The aim here is to find, among 9 crystals that contain gallium, one with an effective electron mass of 0.360 mₑ to within 0.020 mₑ. Each candidate gets its own r2SCAN calculation in GPAW 26.7.0, one after the other. For the geometry, we relied on structures relaxed earlier with PBE. We already have the minimum direct gap for all candidates from earlier work, as follows.

```
candidate,structure,minimum direct gap (eV)
AlGaSbP,Cm,0.851
Al3Ga3As2P4,Pmm2,1.838
Al5GaN6,R3,4.264
GaInBi2O6,P-6m2,2.244
Al2GaSb2As,P3m1,0.467
GaBO3,R-3c,4.386
BaLaGaO4,I4mm,3.647
Al2Ga2Sb3As,Cm,0.630
AlGa2As2P,P3m1,1.237
```

Previous calculations on crystals that contain gallium show a pattern: where the minimum direct gap is larger, the effective electron mass is mostly larger as well. This steers our choice.

We began with BaLaGaO4, whose effective electron mass comes out at 0.624 mₑ. The value is too high, so we went for Al3Ga3As2P4, which has a smaller minimum direct gap of 1.838 eV. It gives 0.354 mₑ. This crystal meets the target of 0.360 mₑ, which completes the search.